### Finding the biaxial strain in the (001) plane that gives Al3GaSb2As2 (Cmm2) a chosen volume per atom

This section describes a search: at which biaxial strain in the (001) plane does the volume per atom of Al3GaSb2As2 (Cmm2) come to 25.87 Å³, within 0.04 Å³? The calculations were done with PBEsol, using GPAW. For this question the available settings are 0, +1.2, +2.4 and +3.6 %. Intermediate values cannot be run.

A first run at +2.4 % yields 26.47 Å³.

The result so far is too high, and stretching a crystal usually gives it more volume. On that basis the search continues with 0 %, which returns 25.87 Å³.

With this result inside the tolerance, the search is complete. It took two runs in total.